## Matching a chosen minimum direct gap within crystals that contain yttrium

This search goes through 12 crystals that contain yttrium one at a time, calculating the minimum direct gap with AM05 in VASP, until one reaches 0.757 eV within 0.100 eV. The volume per atom of each candidate is known from earlier calculations:

```
candidate                 volume per atom (Å³)
LuYAl2O6 (P4/mmm)                         9.87
YSc2InN4 (Cmmm)                          12.36
YAlInN3 (P3m1)                           11.72
YAl4BN6 (P3m1)                           10.78
Y2AlGa3N6 (Cm)                           13.01
YTaO4 (P-4m2)                            11.27
YScAl2N4 (P4/mmm)                        10.96
LuYAl2O6 (Imm2)                          10.02
YAlO3 (cubic perovskite)                  9.95
YAlIn2O6 (R3)                            12.03
LuYAl2O6 (I-42m)                          9.83
YNbO4 (P-4m2)                            11.30
```

As a guide: in earlier results for crystals that contain yttrium, a larger volume per atom usually came with a smaller minimum direct gap. The first candidate is LuYAl2O6 (P4/mmm), and its minimum direct gap comes out as 3.571 eV. As the result is above the target, the next candidate should have a larger volume per atom. YSc2InN4, at 12.36 Å³, comes out at 0.692 eV. This is the crystal we were looking for, so the search stops here.